Calculations with PBEsol, carried out in VASP, are used to find the biaxial strain in the (11-20) plane at which WSiC2 (P6_3mc) has a density of 8.70 g/cm³, to within 0.02 g/cm³. At settings other than -3, -2, -1 and 0 %, no runs could be done.

The search begins at 0 %, where the result is 8.48 g/cm³. It is known that stretching a crystal usually lowers its density. With the current value too low, the search therefore moves to -1 %, where the result is 8.59 g/cm³. Drawing a straight line through the two most recent results gives an estimate of about -2.0 %. At the nearest available setting, -2 %, the value is 8.70 g/cm³. With this value the tolerance is met, and the search is complete.